The task is to find the share of Ge replaced by Si at which MgGeN2 (Pna2_1) has a band gap of 3.695 eV, within 0.070 eV. For this, calculations are made with LDA in GPAW 26.7.0. It should be kept in mind that runs are possible at 0, 25, 50, 75 and 100 % and at no other settings.

To begin with, a calculation is made at 25 %. It gives 3.376 eV. So far the value is too low. One run is not enough to show which way to go, so the calculation is repeated at 0 %, giving 3.023 eV. By a linear estimate through the last two points, about 48 % would be needed. The run is therefore made at 50 %, the nearest available setting, and gives 3.675 eV. The target is therefore met within the tolerance, and the search ends here after three runs.